Target: a Fermi velocity of 9.27 ×10⁵ m/s, within 0.20 ×10⁵ m/s, among 8 crystals that contain silver. Each candidate is calculated in turn using PBE in GPAW. All structures were relaxed with PBEsol before these calculations. Known values of mean atomic mass for all candidates are as follows.

```
candidate  structure  mean atomic mass (u)
AlNiAg2        F-43m                 75.35
TiGaAgPd       F-43m                 82.97
TiInAgPd       F-43m                 94.24
TiAlAgPd       F-43m                 72.28
AgAu2Bi        P-6m2                177.70
Sc2CuAg         P4mm                 65.33
AgSbTe2         R-3m                121.21
AgAu2Pt        F-43m                174.22
```

For crystals that contain silver, earlier data link a higher mean atomic mass to a higher Fermi velocity in most cases, and this steers the selection. The search starts with TiGaAgPd, which gives 3.05 ×10⁵ m/s. As the value is below the target, AgAu2Pt is chosen next for its higher mean atomic mass of 174.22 u. It yields 9.20 ×10⁵ m/s. Close enough to 9.27 ×10⁵ m/s, so this crystal is the one looked for.